### Screening crystals of space group Pmm2 by minimum optical phonon frequency

Using PBEsol in VASP, the minimum optical phonon frequency was calculated for one candidate at a time, to find which of 12 crystals of space group Pmm2 reaches 336.1 cm⁻¹, within 5.0 cm⁻¹. Previous calculations already provide the volume per atom for all candidates. They are collected in the table.

\begin{tabular}{lr}
\hline
candidate & volume per atom (Å³) \\
\hline
Al2GaInP4 & 21.5 \\
GaIn3Sb2AsP & 29.1 \\
BAsC2 & 9.2 \\
Ba2TaBiO6 & 17.4 \\
InAg3 & 17.8 \\
NiRu3 & 12.7 \\
MgZnHg2Se4 & 26.5 \\
GaBSbAs & 20.3 \\
BeCd2HgTe4 & 30.8 \\
Ta2WMoN4 & 10.3 \\
SrCdAsBr & 29.7 \\
NbCrSiC & 12.0 \\
\hline
\end{tabular}

Earlier data on crystals of space group Pmm2 point the way here. Those with a larger volume per atom mostly show a lower minimum optical phonon frequency. The first candidate is Ta2WMoN4, whose minimum optical phonon frequency comes out at 75.5 cm⁻¹. Below the target, so the search turns to a smaller volume per atom. For BAsC2, with a volume per atom of 9.2 Å³, the result is 335.0 cm⁻¹. The search is finished: this is the crystal that was sought, found after two runs.